**Finding a crystal with a given Young's modulus among crystals of space group Pmmm that contain selenium**

We searched 11 crystals of space group Pmmm that contain selenium for one with a Young's modulus of 81 GPa, within 3 GPa. Each candidate was calculated in turn with MACE-MPA-0 in MACE 0.3.16. Earlier calculations provide the volume per atom for all candidates. The table lists them.

\begin{tabular}{lr}
\hline
candidate & volume per atom (Å³) \\
\hline
Sc2ZrAs2Se2 & 22.62 \\
Sn4Se3S & 27.08 \\
Mg2Pb2Te3Se & 30.12 \\
Pb4Se3S & 29.51 \\
Cd4TeSe2S & 24.27 \\
Cd4Se3S & 22.98 \\
Ca3GeSe4 & 25.83 \\
Ge2Pb2Te3Se & 30.35 \\
Sc2ZrAs2SeS & 22.04 \\
Sn2Pb2Te3Se & 32.86 \\
Ca3SnSe4 & 27.15 \\
\hline
\end{tabular}

The choice of candidates followed a trend from earlier results for crystals of space group Pmmm that contain selenium. In these, the Young's modulus mostly falls as the volume per atom rises.

We began with Ca3SnSe4, which gives 70 GPa.

The result falls short of the target. Ca3GeSe4, with its smaller volume per atom of 25.83 Å³, gives 79 GPa.

It is therefore the crystal we were looking for. The search took two runs.